This search looks for the strain along [111] under uniaxial stress at which the mean nearest-neighbour distance of PbSe (rock salt) equals 3.0480 Å within 0.0005 Å. Each run is a PBEsol calculation in VASP 6.6.1. Only the following settings can be used for a run: -3.6, -2.4, -1.2 and 0 %.

My first run is at 0 % and gives 3.0514 Å. So far the result has been too high. Stretching a crystal usually moves its atoms apart, which is why I chose -1.2 % for the next run. The result was 3.0480 Å. With that, the target is met and no further runs are needed.